Problem: at which share of Cl replaced by I does the effective electron mass of KCl (rock salt) reach 0.35 mₑ, within 0.01 mₑ? Calculations with PBEsol in VASP 6.6.1 answer this. At settings other than 0, 25, 50, 75 and 100 %, no runs are possible.

Starting at 25 %, the result is 0.41 mₑ. That is too high, and one run alone does not show which way to go, so a second run is made at 50 %. It gives 0.38 mₑ. From the last two runs, a linear estimate gives about 75 %. Of the settings available, 75 % is nearest: 0.35 mₑ. Here the result meets the target of 0.35 mₑ within the tolerance, and the search is finished.